We look for a crystal with an effective hole mass of 1.214 mₑ, within 0.040 mₑ, among 10 crystals that contain scandium. Candidates are calculated one at a time with rev-vdW-DF2, using VASP. Previous calculations provide the band gap for all candidates, summarised here.

```
candidate,band gap (eV)
ScBiSb2Te6 (R3m),0.45
Sc2BiIO4 (P4/mmm),2.11
ScGe2BiTe5 (P3m1),0.61
ScTaO4 (P-4m2),2.52
Sc2Ge2S5 (P-3m1),0.94
Sc2GeSb2Te7 (P3m1),0.43
ScInN2 (R-3m),1.86
ScGeBi3Te7 (P3m1),0.68
Sc6Sn3Te11Se (Cm),0.32
ScInAsCl (R3m),1.30
```

Among crystals that contain scandium, a larger band gap has mostly gone together with a larger effective hole mass in earlier results, and the search uses this to choose the next candidate.

The first candidate is Sc2BiIO4, and its effective hole mass comes out at 0.886 mₑ. The result is below the target. We therefore move to a crystal with a larger band gap, namely ScTaO4 (2.52 eV), which gives 1.232 mₑ. That value is close enough to 1.214 mₑ, so this crystal is the one sought, found after two runs.